**Finding the biaxial strain in the (010) plane at which Zn6Te5S (Cm) attains a chosen mean nearest-neighbour distance**

The aim here is to find at which biaxial strain in the (010) plane the mean nearest-neighbour distance of Zn6Te5S (Cm) comes to 2.580 Å, within 0.002 Å. I answer this with PBE calculations in VASP 6.6.1. Calculations can be carried out only at the following settings: -1, 0, +1 and +2 %.

I began at +2 % and obtained 2.593 Å.

The value obtained so far was too high. Since stretching a crystal usually moves its atoms apart, I chose +1 % as the next setting, which gave 2.581 Å. This is close enough to 2.580 Å to fall within the tolerance, so no further runs were needed.